Which strain along [111] under uniaxial stress gives Si3SnC4 (P-43m) a mean nearest-neighbour distance of 1.9498 Å, within 0.0006 Å? Runs with PBEsol in CP2K settle the question. Calculations are available only at the following settings: -1.6, -0.8, 0, +0.8 and +1.6 %.

The search begins at 0 %, with a result of 1.9486 Å. It is known that stretching a crystal usually moves its atoms apart. As the value is too low, the search moves to +1.6 % and obtains 1.9515 Å. The last two runs, joined by a straight line, meet the target at about +0.66 %. The run at +0.8 %, the nearest available, gives 1.9501 Å. The target of 1.9498 Å is thus met within the tolerance, and the search stops here.